The task is to find the share of Ga replaced by Al at which the density of ZnGa4CdO8 (C2/m) reaches 5.264 g/cm³, within 0.070 g/cm³. We answer this with PBE calculations in VASP. Calculations are limited to this set: 0, 25, 50, 75 and 100 %.

Starting at 25 %, we obtain 5.792 g/cm³. That is too high. One run does not tell us which way to go, so we make a second run at 75 %, which gives 5.101 g/cm³. The runs at 25 % and 75 % bracket the target. We go to 50 %, between them, and get 5.453 g/cm³. The target of 5.264 g/cm³ lies between the results for the neighbouring settings 50 % and 75 %, but neither result is within the tolerance. The closer of the two is 75 %, with 5.101 g/cm³. A straight line between the two results reaches 5.264 g/cm³ at about 63 %.